This section asks which biaxial strain in the (001) plane gives LiAgGeS3 (P2_1) a density of 3.52 g/cm³, within 0.01 g/cm³. Each run is a PET-OMat-S calculation in UPET 0.3.1. Runs are only possible at the following settings: -1, 0, +1 and +2 %.

The first run, at 0 %, gives 3.60 g/cm³. It is well established that stretching a crystal usually lowers its density. With the current value too high, the sensible next choice is +2 %, and it yields 3.52 g/cm³. This meets the tolerance, and the search ends here, having taken two runs in total.